Biaxial strain in the (001) plane and the density of LaTeO (Cmce)

This section asks one question. What biaxial strain in the (001) plane gives LaTeO (Cmce) a density of 6.507 g/cm³, within 0.006 g/cm³? Runs with r2SCAN in VASP settle it. The calculations can be done at 0, +0.5, +1 and +1.5 % only.

The first run, at 0 %, gives 6.587 g/cm³.

A value that is too high calls for a change of setting. Since stretching a crystal usually lowers its density, the change went toward +1 %. This gave 6.506 g/cm³.

This meets the target of 6.507 g/cm³ within the tolerance. The search ends after two runs.